The question taken up next concerns Ba2TiTaO6 (P4/mmm): which strain along [001] under uniaxial stress gives it a volume per atom of 13.45 Å³, to within 0.01 Å³? It is settled by calculations with r2SCAN in GPAW 26.7.0. Calculations are available at 0, +0.8, +1.6 and +2.4 % and at no other settings.

A first calculation is made at +2.4 % and returns 13.57 Å³. With the current result too high, the next step follows from the fact that stretching a crystal usually gives it more volume. That step is +1.6 %, and its value is 13.51 Å³.

The linear estimate from the last two runs is about +0.80 %, and the nearest available setting, +0.8 %, yields 13.45 Å³. Since this falls within the tolerance, the search is complete.